Which of 13 films with (110) faces has a surface energy of 1.7 J/m², within 0.1 J/m²? The surface energy is calculated for one candidate at a time, with PET-OMAD-S+D3(BJ) in UPET 0.3.1.

The following table lists the candidates together with their mean nearest-neighbour distance, taken from earlier calculations.

\begin{tabular}{lrrr}
\hline
candidate & crystal structure & film & mean nearest-neighbour distance (Å) \\
\hline
HfO2(110) & Pca2\_1 & 7.2 Å & 2.01 \\
YSc2N3(110) & I4/mmm & 6.9 Å & 2.19 \\
CdTe(110) & zinc blende & 6.9 Å & 2.76 \\
SnO2(110) & rutile & 16.8 Å & 2.03 \\
TiO2(110) & rutile & 13.1 Å & 1.86 \\
NaBr(110) & rock salt & 12.6 Å & 2.87 \\
GaCuSe2(110) & I-42d & 11.9 Å & 2.35 \\
Al2Fe(110) & I4/mmm & 10.5 Å & 2.42 \\
TaAlO4(110) & C2/m & 10.9 Å & 1.84 \\
MgO(110) & rock salt & 10.5 Å & 2.05 \\
GaAlSb2(110) & I-42d & 8.7 Å & 2.63 \\
AlP(110) & zinc blende & 13.6 Å & 2.33 \\
NaLiCl2(110) & P4/mmm & 13.4 Å & 2.56 \\
\hline
\end{tabular}

In the earlier results for films with (110) faces, the surface energy was mostly lower for crystals whose mean nearest-neighbour distance is larger. This trend guided the order in which candidates were examined.

First, GaAlSb2(110) is calculated, giving a surface energy of 0.8 J/m².

With the result too low, YSc2N3(110) is taken next, as its mean nearest-neighbour distance of 2.19 Å is smaller. It gives 1.7 J/m².

The target of 1.7 J/m² is matched within the tolerance by this crystal, and the search was closed after two runs.